## Biaxial strain in the (0001) plane and the in-plane stress of ScN (P6_3/mmc)

Question: at which biaxial strain in the (0001) plane does the in-plane stress of ScN (P6_3/mmc) reach 5.3 GPa, within 0.6 GPa? Calculations with LDA in VASP answer it. The set of possible settings is fixed. It consists of -1.5, -0.75, +0.75 and +1.5 %.

At +0.75 %, the first run gives 2.8 GPa.

Because more stretching needs more tensile stress and the current value is too low, the next setting to try is +1.5 %. This yields 5.3 GPa.

This lies within the tolerance. The search ends.